### Controlling the band gap of MgZnO2 (P3m1) with the thickness of a film with (11-20) faces

Using SIESTA 5.4.2 with PBEsol+D3(BJ), we search for the thickness of a film with (11-20) faces at which the band gap of MgZnO2 (P3m1) equals 2.191 eV to within 0.008 eV. We are restricted here to a fixed set of settings, namely 4.9, 6.5, 8.2 and 9.8 Å.

The first run, at 6.5 Å, gives 2.323 eV. This is too high, and a single run does not tell us which way to go, so we make a second run at 4.9 Å. It gives 2.360 eV. We moved the wrong way, and the next run is at 8.2 Å, on the other side. It yields 2.241 eV. The direction was right, but the target is not yet reached. Going on to 9.8 Å, we obtain 2.196 eV. With this, the target of 2.191 eV is met within the tolerance, and we stop.

Let us collect the runs from this section in one table, keeping the order in which they were done.

```
thickness (Å)  band gap (eV)
6.5                    2.323
4.9                    2.360
8.2                    2.241
9.8                    2.196
```